The search covers 10 crystals of space group P-4m2 that contain antimony. Target: a minimum optical phonon frequency of 48.7 cm⁻¹, tolerance 2.0 cm⁻¹. Each candidate is calculated separately with PBEsol in GPAW. Candidate mean nearest-neighbour distances from earlier calculations are tabulated below.

| candidate | mean nearest-neighbour distance (Å) |
|---|---|
| In2SbP | 2.64 |
| AlGa3Sb4 | 2.65 |
| AlTlSb2 | 2.73 |
| Ga2SbAs | 2.53 |
| B2SbAs | 2.14 |
| Ga3InSb4 | 2.67 |
| Al2GaIn3Sb6 | 2.70 |
| In3AgSb2Te2 | 2.78 |
| GaInSb2 | 2.70 |
| Al2SbAs | 2.53 |

Among crystals of space group P-4m2 that contain antimony, mean nearest-neighbour distance and minimum optical phonon frequency mostly move in opposite directions in earlier results: a larger mean nearest-neighbour distance goes with a lower minimum optical phonon frequency. The search uses this.

The first candidate is In3AgSb2Te2, with a minimum optical phonon frequency of 28.9 cm⁻¹.

To raise the value, a crystal with a smaller mean nearest-neighbour distance is taken: Ga3InSb4, at 2.67 Å. Its result is 38.5 cm⁻¹.

The result is below the target, so the next candidate has a smaller mean nearest-neighbour distance: In2SbP, at 2.64 Å. It gives 47.4 cm⁻¹.

This crystal is the one sought. The search is complete.